Calculations with PBE+D3 in Quantum ESPRESSO determine the biaxial strain in the (0001) plane at which the volume per atom of MgZnO2 (P3m1) comes to 12.147 Å³, within 0.020 Å³. The choice of setting is restricted to -1, 0, +1 and +2 %.

A first run at 0 % yields 12.082 Å³. So far the value is too low, and stretching a crystal usually gives it more volume. This points to +2 %, which gives 12.273 Å³.

A straight line through the last two runs reaches the target at about +0.7 %. The nearest available setting, +1 %, gives 12.187 Å³. No setting meets the tolerance. The target 12.147 Å³ lies between the results for 0 % and +1 %, but neither is close enough. The nearest is +1 %, with 12.187 Å³. Linear interpolation reaches the target at about +0.6 %.